Determination of the share of Hg replaced by Mg at which HgTe (zinc blende) attains a target band gap

Calculations with r2SCAN in VASP 6.6.1 were used to find the share of Hg replaced by Mg that brings the band gap of HgTe (zinc blende) to 3.1 eV within 0.2 eV. The computed settings are restricted to 0, 25, 50, 75 and 100 %.

Starting at 75 %, the calculation gives 1.5 eV. Too low. With only one run, the direction is unknown, so 50 % was tried next. The result is 1.0 eV. The last step went in the wrong direction, so the next run was made on the other side, at 100 %. It gives 3.1 eV. With 3.1 eV at 100 %, the target of 3.1 eV is reached. The search took three runs.